Adjusting the biaxial strain in the (0001) plane to obtain a chosen refractive index at 589 nm for Zr2PtS6 (P-31m)

At which biaxial strain in the (0001) plane does the refractive index at 589 nm of Zr2PtS6 (P-31m) come to 3.71, within 0.01? This is determined here by calculations with r2SCAN+D3(BJ), carried out in VASP. Only the settings -1, 0, +1 and +2 % were available for the runs.

At 0 %, the first calculation gives a value of 3.75. To learn which way the value moves, a second run is made at +2 %, since the result so far is too high. This run gives 3.92. Since the change was in the wrong direction, the next calculation goes to the other side, to -1 %, and gives 3.71. The value is close enough to the target, and the search ends after three runs.